The target is an effective hole mass of 1.36 mₑ ± 0.07 mₑ. Among 8 crystals that contain zirconium, candidates are calculated one by one using RPBE (VASP). For each candidate, the band gap is available from earlier calculations and is given in the table below.

| candidate | band gap (eV) |
|---|---|
| BaSrZr2O6 (Pmm2) | 3.2 |
| ZrHfTiGeO8 (I-4) | 3.1 |
| Sr2ZrO4 (I4/mmm) | 3.2 |
| Zr2HfTiO8 (Immm) | 2.5 |
| ZrHfGe2O8 (I-4m2) | 3.8 |
| ZrHfPb2O6 (P4mm) | 2.3 |
| ZrSiC2 (P3m1) | 0.7 |
| ZrHfSiGeO8 (I-4m2) | 4.4 |

For crystals that contain zirconium, a larger effective hole mass is mostly found together with a larger band gap, according to earlier results. Candidates are chosen accordingly.

The first candidate, ZrHfPb2O6, gives an effective hole mass of 0.66 mₑ. The value falls short of the target. BaSrZr2O6, whose band gap is larger at 3.2 eV, is calculated next. It gives 1.39 mₑ. This crystal meets the criterion. The search ends after two runs.